The task is to find the share of O replaced by N that puts the maximum gap near the Fermi level of ZnSiO3 (Imm2) at 1.816 eV, with a tolerance of 0.010 eV. We calculate with PBEsol, using the unnamed code. The available settings are 0, 5.56, 8.33 and 16.67 %. There are no runs at any other setting.

Starting point: 8.33 %, which gives 1.789 eV. That is too low, and one run does not tell us which way to go. So a second run at 16.67 %: it gives 1.788 eV. Wrong direction. We go to 5.56 %, on the other side, and get 1.815 eV. This lies within the tolerance of the target, and the search is done.